To find which of 8 crystals that contain lanthanum reaches a formation energy of -1.1801 eV/atom (within 0.0900 eV/atom), I ran PBEsol in VASP 6.6.1 on one candidate after another.

I collected the mean nearest-neighbour distance of the candidates from earlier calculations in this table:

```
candidate           mean nearest-neighbour distance (Å)
KLaSn2O6 (I-42m)                                 2.1660
LaSc2TiO6 (R3)                                   2.0835
LaYCO (R3m)                                      2.4921
LaScO3 (P2_1/m)                                  2.0860
La2GaPt2As (Imm2)                                2.7076
LaTi2AgO6 (P4/mmm)                               2.0778
LiLa2Rh2 (P4/mbm)                                2.8829
RbLaTa2O7 (P4/mmm)                               2.1073
```

Among crystals that contain lanthanum, a larger mean nearest-neighbour distance has mostly gone with a higher formation energy in earlier results. I relied on that when picking candidates.

I started with LaTi2AgO6, which gives -2.8353 eV/atom. To bring the value up, LaYCO is chosen for its larger mean nearest-neighbour distance (2.4921 Å). Result: -1.6164 eV/atom. The straight line through the last two points hits the target around a mean nearest-neighbour distance of 2.6404 Å. La2GaPt2As is closest among the rest, with 2.7076 Å, and gives -1.1396 eV/atom. So this is the crystal I was looking for.